Finding the strain along [0001] under uniaxial stress at which WMoTe2S2 (P-6m2) reaches a given transverse strain

Consider WMoTe2S2 (P-6m2). Calculations with PBE+D3(BJ) in VASP 6.6.1 are used to find the strain along [0001] under uniaxial stress at which its transverse strain equals -0.029 %, to within 0.006 %. Runs are available only at -1, -0.5, +0.5 and +1 %, and no intermediate settings may be used.

A first calculation at +1 % yields -0.049 %. So far the value is too low. Since a crystal that is stretched in one direction usually shrinks across it, the next setting should lie on the side that corrects this, and we therefore try -0.5 %, which gives 0.030 %. Drawing a straight line through the last two results, we expect the target near +0.62 %. We therefore run at +0.5 %, the closest setting available, and obtain -0.028 %. That is close enough to -0.029 % to meet the tolerance, and the search is therefore finished.